Among 9 crystals that contain hafnium, we look for a formation energy of −0.803 eV/atom within 0.100 eV/atom, computing each candidate with PBEsol in VASP.

We take the mean nearest-neighbour distance of each candidate from earlier calculations and collect it in the table below.

| candidate | structure | mean nearest-neighbour distance (Å) |
|---|---|---|
| HfNb7N8 | P2/m | 2.1655 |
| HfNiIr2Si4 | Pm | 2.3833 |
| HfTiC2 | P-6m2 | 2.1710 |
| ScHfFe4 | F-43m | 2.5644 |
| Sr2ZrHfO6 | Cm | 2.1658 |
| Hf8Si7Ge | C2/m | 2.6906 |
| BaCaHf2O6 | Amm2 | 2.1431 |
| Zr3Hf5Si8 | Pm | 2.5757 |
| Mg2HfSnO6 | I4/m | 2.0776 |

Earlier results for crystals that contain hafnium show that those with a larger mean nearest-neighbour distance mostly have a higher formation energy. This guides the choice of the next candidate. Candidate one is HfNb7N8, which yields −1.322 eV/atom. The result lies below the target. We move to a larger mean nearest-neighbour distance and choose HfTiC2 (2.1710 Å), which yields −0.812 eV/atom. This crystal is the one the search looks for, and the search ends after two runs.